Which of 11 crystals that contain nitrogen has a minimum direct gap of 1.85 eV, within 0.09 eV? We calculate the minimum direct gap with r2SCANh in the unnamed code, one candidate at a time. r2SCAN supplies the relaxed structures on which these calculations rest.

The table lists the mean atomic mass of each candidate, which we already know.

| candidate | structure | mean atomic mass (u) |
|---|---|---|
| InAlN2 | P-4m2 | 42 |
| YIn4N5 | C2/m | 62 |
| Ge3Sn3N8 | R-3m | 49 |
| Ga2In3N5 | Imm2 | 55 |
| YGa4N5 | C2/m | 44 |
| Sc3Ga2InN6 | P3m1 | 39 |
| ScGa5N6 | P3m1 | 40 |
| YAl4N5 | C2/m | 27 |
| ScAl5N6 | P3m1 | 22 |
| Zr3Ge3N8 | R-3m | 43 |
| ScIn5N6 | P3m1 | 59 |

Earlier results for crystals that contain nitrogen show that those with a higher mean atomic mass mostly have a smaller minimum direct gap. We use this to guide the choice.

The first candidate is Ga2In3N5. It gives 1.06 eV. Too low. A lower mean atomic mass should help, so we try YGa4N5 (44 u) and get 2.71 eV. Joining the last two results with a straight line, we expect the target near a mean atomic mass of 50 u. The nearest candidate left is Ge3Sn3N8, with 49 u. It yields 2.08 eV. With a target of 1.85 eV, the results and the search rule bound the mean atomic mass below by 49 u and above by 55 u. No untried candidate lies within these bounds, so the search stops after three runs without a result. The closest result is that of Ge3Sn3N8, 2.08 eV.